**Searching crystals of space group R3m that contain sulfur for a target Young's modulus**

Which of 13 crystals of space group R3m that contain sulfur has a Young's modulus of 78.78 GPa, within 2.00 GPa? We calculated the Young's modulus with PBE+D3(BJ) in VASP 6.6.1, one candidate at a time.

Earlier calculations provide the volume per atom for all candidates. The table lists them.

| candidate | volume per atom (Å³) |
|---|---|
| BiSbS3 | 24.5 |
| InS | 26.2 |
| NbS2 | 18.5 |
| WSeS | 18.5 |
| MoTeS | 20.1 |
| GaInSeS | 25.1 |
| Mo2TeSeS2 | 19.4 |
| ScBiTe2S | 27.5 |
| BiSbTe2S | 29.4 |
| BiPTe2S | 26.0 |
| Ga2SeS | 22.9 |
| NbSeS | 19.7 |
| BiAsTe2S | 27.4 |

The choice of candidates followed a trend from earlier results for crystals of space group R3m that contain sulfur. In these, the Young's modulus mostly falls as the volume per atom rises. The first calculation, for BiPTe2S, gives 62.64 GPa. To raise the result, we chose Ga2SeS, whose volume per atom is smaller (22.9 Å³). This gives 52.90 GPa. Ga2SeS does not follow the rule of thumb, since its result lies further from the target. The volume per atom is not the only factor. To raise the result, we chose NbS2, whose volume per atom is smaller (18.5 Å³). This gives 79.86 GPa. It is therefore the crystal we were looking for. The search took three runs.